# Mean nearest-neighbour distance of NaCrSe2 (C2/m) as a function of pressure

For NaCrSe2 (C2/m), the pressure is varied until the mean nearest-neighbour distance is within 0.0020 Å of 2.6598 Å. The runs use PET-OMat-S in UPET. Only the following settings can be computed: 0, 1, 2 and 3 GPa.

Starting at 0 GPa, the result is 2.6767 Å. The next run uses 2 GPa and gives 2.6467 Å. It was chosen because the value so far is too high and pressure usually brings the atoms closer together. A straight line through the last two runs reaches the target at about 1.1 GPa. The nearest available setting is 1 GPa, which gives 2.6611 Å. The result lies close enough to the target of 2.6598 Å, so no further run is needed.